I wanted to find, among 13 crystals with the half-Heusler structure, one with a bulk modulus of 45 GPa give or take 5 GPa. Each candidate was calculated in turn with LDA in GPAW. From earlier calculations I already had the formation energy of each candidate:

```
candidate,formation energy (eV/atom)
LiTlGe,-0.141
MgZnSn,-0.141
ZnGaAu,-0.226
LiAlGe,-0.328
HfRhAs,-0.985
LiAlSi,-0.239
MgNiP,-0.521
YCdPb,-0.241
TiIrSb,-0.809
HfPdPb,-0.536
LiAlSn,-0.234
ScRhS,-1.171
LuZnSn,-0.369
```

Among crystals with the half-Heusler structure, a higher formation energy has mostly gone with a lower bulk modulus in earlier results. I relied on that when picking candidates. For HfPdPb, my first candidate, the bulk modulus is 137 GPa. Since the value is too high, the next choice is LiTlGe, whose formation energy is higher at −0.141 eV/atom. The result is 46 GPa. So this crystal is the answer, after two runs.